Goal: a lattice parameter a of 4.936 Å for V3Sn (Pm-3n), within 0.001 Å, by adjusting the share of V replaced by Mo. All runs use r2SCAN in the unnamed plane-wave code. The workflow only runs at a fixed set of settings, so I can choose among 0, 4.17, 8.33 and 16.67 % and no other values.

I start at 8.33 %, which gives 4.948 Å.
Too high so far. I need a second point to see the direction, and the run at 0 % gives 4.935 Å.
At 0 %, the result is 4.935 Å, which meets the target. The search took two runs.
An interpolation between the runs puts the exact value of 4.936 Å at about 0.64 %.